At which biaxial strain in the (111) plane does the band gap of LaAlO3 (cubic perovskite) come to 3.29 eV, within 0.01 eV? PBE calculations in Quantum ESPRESSO were used to find out. Runs were restricted to 0, +1.5, +3 and +4.5 %.

At 0 %, the initial run yielded 3.48 eV. Since the first run was already at the limit of the range and gave too high a value, the remaining settings all lay in one direction. +1.5 % was selected next. Result: 3.39 eV.

By linear estimate from the two latest runs, the target lay near +3.2 %. The next run used +3 % and gave 3.29 eV. This was within the tolerance, and the search ended after three runs.